The aim here is to find the thickness of a film with (0001) faces that gives Cu (hcp) a mean nearest-neighbour distance of 2.537 Å, within 0.001 Å. All runs use EAM, in LAMMPS 22 Jul 2025. The calculations cover only the settings 4.2, 8.3, 12.5 and 16.6 Å.

The first setting is 12.5 Å. It gives 2.533 Å.

This is too low. One run does not show which way to go. So a second run is made at 4.2 Å. It gives 2.508 Å.

The result is further from the target than before. The search turns to 16.6 Å, on the other side. It gives 2.538 Å.

This is within the tolerance. The search ends here.

The following table gives every run in this section, in the order in which it was carried out.

| thickness (Å) | mean nearest-neighbour distance (Å) |
|---|---|
| 12.5 | 2.533 |
| 4.2 | 2.508 |
| 16.6 | 2.538 |